This exercise looks for a band gap of 2.48 eV, within 0.10 eV, among 12 crystals of space group Pna2_1. Candidates are run one after the other with r2SCAN in the unnamed plane-wave code. Earlier calculations give the mean nearest-neighbour distance for every candidate. These values are collected in the following table.

| candidate | mean nearest-neighbour distance (Å) |
|---|---|
| ZnHgSe2 | 2.5068 |
| NaInS2 | 2.5337 |
| CdP2 | 2.2992 |
| InAgS2 | 2.4941 |
| LiInSe2 | 2.5641 |
| MnSiN2 | 1.8276 |
| MgGeP2 | 2.3724 |
| CdGeN2 | 1.9532 |
| TiZnO3 | 1.9009 |
| Ga2O3 | 1.8715 |
| LiGaO2 | 1.8744 |
| SiO2 | 1.6116 |

Within crystals of space group Pna2_1, earlier results show that the band gap is mostly smaller when the mean nearest-neighbour distance is larger. Candidates are chosen with this in mind.

Starting with CdGeN2, we get 1.44 eV. Since the value is below the target, the next choice is MnSiN2, whose mean nearest-neighbour distance is smaller at 1.8276 Å. The result is 2.49 eV. This crystal meets the target of 2.48 eV, and the search stops here.